Using VASP 6.6.1 with LAK, we search for the pressure giving CaMg2As2 (P-3m1) a change in volume per atom of -1.713 %, within 0.200 %. Any run has to use one of 1, 2, 3 and 4 GPa.

We start at 3 GPa and obtain -4.819 %. The value is below the target. With only one point, the direction is unclear, so we try 2 GPa and get -3.374 %. Next, a linear estimate: about 0.9 GPa. The nearest available setting is 1 GPa, and it gives -1.816 %. The target of -1.713 % is thus met within the tolerance after three runs.